The aim is to find the pressure giving MgCd2S3 (P6_3mc) a change in volume per atom of -7.68 %, accurate to 0.30 %. Each run is an LDA calculation in CP2K. Only the settings 1.5, 3, 4.5 and 6 GPa are available for runs.

At 4.5 GPa, the first value obtained is -6.16 %. This is above the target. With only one point, the direction is not yet clear, so we try 3 GPa next, which gives -4.33 %. From a straight line through the last two runs, the target should lie near 5.7 GPa. A run at 6 GPa, the nearest setting on offer, gives -7.83 %. The result lies within the tolerance, which ends the search after three runs.